## Selecting from crystals that contain indium by their band gap

Which of 12 crystals that contain indium has a band gap of 2.94 eV, within 0.10 eV? We calculate the band gap for one candidate at a time with HSE06 in VASP 6.6.1. The calculations start from structures that had already been relaxed with PBE. The mean atomic mass needs no new calculation. The values for all candidates are these:

```
candidate,mean atomic mass (u)
InAgIN (I2_12_12_1),90.9
GaInSbAs (R3m),95.3
ScInCdSe4 (P222),84.0
In2BAs3 (P3m1),77.5
AlInP2 (P-4m2),50.9
Ga2InN3 (P6_3mc),49.4
InP (rock salt),72.9
ZnIn6GeN8 (P3m1),58.7
AlInSbP (Pmm2),73.6
In2Cu2TeSe2S (C2),84.3
GaInSnO5 (P2/m),47.9
MgIn2S4 (spinel),54.6
```

Within crystals that contain indium, earlier results show the mean atomic masses and band gaps mostly moving in opposite directions, with a higher mean atomic mass usually meaning a smaller band gap. This is what guides our choice.

Our first choice is InP. Its band gap is 0.00 eV. That is too low, so next comes a crystal with a lower mean atomic mass: Ga2InN3, whose mean atomic mass is 49.4 u. It gives 1.56 eV. Since this falls short, the next candidate should have a lower mean atomic mass. We take GaInSnO5, with 47.9 u, and get 2.92 eV. This crystal meets the target of 2.94 eV within the tolerance, which ends the search after three runs.